I want the number of layers at which the band gap of BN (Fmm2) reaches 4.205 eV, within 0.030 eV. I calculate it with rev-vdW-DF2 in Quantum ESPRESSO 7.5. I can only run the calculation at 1, 2, 3 and 5 layers.

At 5 layers the result is 3.591 eV.
I started at one end of the available settings and the value was too low. Every remaining setting lies on one side. With 3 layers the value is 3.787 eV.
Right direction, but not far enough. I go on to 2 layers. It gives 4.079 eV.
The last step went the right way, only not far enough. At 1 layer the result is 4.188 eV.
This result is within the tolerance, so no further runs are needed.